# Finding the biaxial strain in the (0001) plane that gives GaTlSeS (P3m1) the wanted density

At which biaxial strain in the (0001) plane does the density of GaTlSeS (P3m1) reach 6.027 g/cm³, within 0.009 g/cm³? We answer this with PBE+D3(BJ) calculations in GPAW. We pick the answer from 0, +0.75, +1.5 and +2.25 %, because those are the only settings we can run.

We begin with +2.25 %, which gives 5.970 g/cm³. With the value too low, we turn to +0.75 %, because stretching a crystal usually lowers its density. This run gives 6.082 g/cm³. A straight line through the last two runs reaches the target at about +1.49 %. The nearest available setting is +1.5 %, which gives 6.025 g/cm³. With this result inside the tolerance, the search is complete.

For reference, the next table shows each run from this page in the order in which it was made.

| strain (%) | density (g/cm³) |
|---|---|
| 2.25 | 5.970 |
| 0.75 | 6.082 |
| 1.5 | 6.025 |